## Tuning the minimum direct gap of SrSnO3 (Imma) through the biaxial strain in the (001) plane

The minimum direct gap of SrSnO3 (Imma) should come to 1.71 eV, within 0.01 eV. I searched for the biaxial strain in the (001) plane that does this, using PBE in VASP 6.6.1. We can only run it at -1.5, -0.75, 0, +0.75 and +1.5 %.

The first run, at +0.75 %, gave 1.60 eV. That is too low. One run doesn't tell which way to go, so I ran a second one at -0.75 %. It gave 1.70 eV. This lies within the tolerance of the target. The search took two runs.